The question is at which biaxial strain in the (0001) plane the band gap of Zn3TeSeS (P3m1) reaches 0.38 eV, to within 0.01 eV. Calculations with GPAW at the PBE level are used to answer it. Calculations are, however, available only at -1.5, -0.75, 0, +0.75 and +1.5 %, so the answer must be drawn from these settings alone.

At +1.5 %, the calculation yields 0.40 eV.

0 % is taken next, because the first run, made at the outermost setting, returned a value that was too high and so left only one direction open. The value at 0 % is 0.35 eV.

A straight line through the last two runs reaches the target at about +0.90 %. The nearest available setting is +0.75 %, which gives 0.38 eV.

This agrees with the target of 0.38 eV to within the tolerance, and the search ends after three runs.